Crystals that contain antimony: screening by mean nearest-neighbour distance

The aim is to find, among 13 crystals that contain antimony, one with a mean nearest-neighbour distance of 2.94 Å (tolerance 0.02 Å). Candidates are calculated one by one using PET-MAD-S 1.6 in UPET. The candidates and their previously known mean atomic mass are listed here.

```
candidate,mean atomic mass (u)
GeSb2Te2Se2 (R3m),104.18
In4SbAs3 (Amm2),100.73
Al3SbPN (Cm),41.28
LaPd2Sb2 (P4/nmm),119.05
Ga4Sb3P (Pmm2),84.39
Al2Ga2Sb3As (P3m1),79.20
Al3Ag5Sb4 (Pmm2),92.28
Al2In2SbAs3 (Pm),78.77
BiSb (P2/c),165.37
Cs2Ca2SbAs (P4mm),90.44
CuSbSe2 (Pnma),85.81
Al3Tl3SbAs2P3 (P31m),88.22
Li2CdSb (Heusler),62.01
```

Earlier results for crystals that contain antimony show that those with a higher mean atomic mass mostly have a larger mean nearest-neighbour distance, and this guided the choice of candidates.

Starting with GeSb2Te2Se2, the calculated mean nearest-neighbour distance is 2.88 Å. The value is below the target, so LaPd2Sb2 is chosen for its higher mean atomic mass of 119.05 u. Its result is 2.80 Å. LaPd2Sb2 did not follow the expected tendency and moved away from the target, so mean atomic mass is only a partial guide. Further candidates follow. With the result too low, the next choice is BiSb, which has a higher mean atomic mass (165.37 u). The calculation gives 2.95 Å. This crystal meets the target within the tolerance, and the search finished after three runs.